The aim is to find the biaxial strain in the (10-10) plane that brings the density of BN (wurtzite) to 3.54 g/cm³, within 0.01 g/cm³. This is done by a sequence of calculations with PBEsol in VASP. The settings open to calculation are restricted to -2, -1, 0, +1 and +2 %.

A value of 3.50 g/cm³ results from the first run, at 0 %.

The value obtained so far is too low. Since stretching a crystal usually lowers its density, the next run is made at −1 %, which gives 3.56 g/cm³. Between −1 % and 0 %, which are adjacent among the available settings, the result passes through the target of 3.54 g/cm³. Neither setting, however, gives a value within the tolerance. The nearest value, 3.56 g/cm³, is found at −1 %, and a straight line between the two results meets the target at about −0.7 %.